Finding the strain along [1-100] under uniaxial stress at which NaCrO2 (R-3m) reaches a target mean nearest-neighbour distance

The question for NaCrO2 (R-3m) is this: at which strain along [1-100] under uniaxial stress does its mean nearest-neighbour distance come to 2.1094 Å, within 0.0010 Å? Calculations with MACE-MPA-0+D3(BJ) in MACE will tell us. In answering this, we are restricted to the settings at which a run can be made, namely -3, -2, -1 and 0 %.

At -3 %, the first calculation gives a value of 2.1013 Å.

We know that stretching a crystal usually moves its atoms apart. With the current value too low, this points us toward -2 %, and the run there gives 2.1093 Å. The result therefore lies close enough to the target of 2.1094 Å, and we stop after two runs.